In this part we want to find which of 8 crystals that contain lanthanum has a density of states near the Fermi level of 1.0 states/eV per atom, within 0.1 states/eV per atom. The density of states near the Fermi level is calculated for one candidate at a time with LDA in Quantum ESPRESSO 7.5.

The table below lists the mean nearest-neighbour distance of each candidate, taken from earlier calculations.

```json
[
  {"candidate": "LaRh2Si2", "structure": "I4/mmm", "mean nearest-neighbour distance (Å)": 2.537},
  {"candidate": "LaPd2As2", "structure": "I4/mmm", "mean nearest-neighbour distance (Å)": 2.652},
  {"candidate": "LaTe", "structure": "rock salt", "mean nearest-neighbour distance (Å)": 3.172},
  {"candidate": "La2AlFeO6", "structure": "Fm-3m", "mean nearest-neighbour distance (Å)": 2.019},
  {"candidate": "LaCuO3", "structure": "cubic perovskite", "mean nearest-neighbour distance (Å)": 2.049},
  {"candidate": "LaS", "structure": "rock salt", "mean nearest-neighbour distance (Å)": 2.884},
  {"candidate": "LaMg2", "structure": "P6_3/mmc", "mean nearest-neighbour distance (Å)": 3.191},
  {"candidate": "La3InN", "structure": "Pm-3m", "mean nearest-neighbour distance (Å)": 2.719}
]
```

Earlier results for crystals that contain lanthanum show that those with a larger mean nearest-neighbour distance mostly have a higher density of states near the Fermi level. We used this to guide which candidate to try.

1. We started with La2AlFeO6, which gives 0.4 states/eV per atom.
2. The result is too low. LaTe, with a mean nearest-neighbour distance of 3.172 Å, is a candidate with a larger mean nearest-neighbour distance, and it gives 0.6 states/eV per atom.
3. The value is below the target, so we picked LaMg2, which has a larger mean nearest-neighbour distance (3.191 Å). Its result is 1.0 states/eV per atom.

So this is the crystal we were looking for.